Choosing a crystal with a set maximum zone-centre phonon frequency without LO shift from a group of crystals of space group Imm2 that contain arsenic

The task was to find which of 11 crystals of space group Imm2 that contain arsenic had a maximum zone-centre phonon frequency without LO shift of 344 cm⁻¹, within 4 cm⁻¹. The maximum zone-centre phonon frequency without LO shift was calculated with r2SCAN in the unnamed plane-wave code for one candidate at a time. The following table gives the volume per atom of the candidates, which had been calculated earlier.

| candidate | volume per atom (Å³) |
|---|---|
| Ga3Sb2As | 26.694 |
| Ga2InAs3 | 24.537 |
| AlGa2SbAs2 | 24.829 |
| In5AsP4 | 26.281 |
| In3Sb2As | 32.894 |
| Al2Ga3As5 | 22.808 |
| In5As4P | 27.921 |
| Ga3As2P | 21.871 |
| Al5Sb3As2 | 26.664 |
| Al3Sb2As | 27.119 |
| Ga5As4P | 22.218 |

Earlier results showed a trend for crystals of space group Imm2 that contain arsenic: those with a larger volume per atom mostly had a lower maximum zone-centre phonon frequency without LO shift. This guided which candidate was tried.

For the first candidate, Al5Sb3As2, the maximum zone-centre phonon frequency without LO shift was 352 cm⁻¹.

Since the result was above the target, I moved to a larger volume per atom and took Al3Sb2As (27.119 Å³). This gave 345 cm⁻¹.

This was the crystal that was being looked for, so the search ended.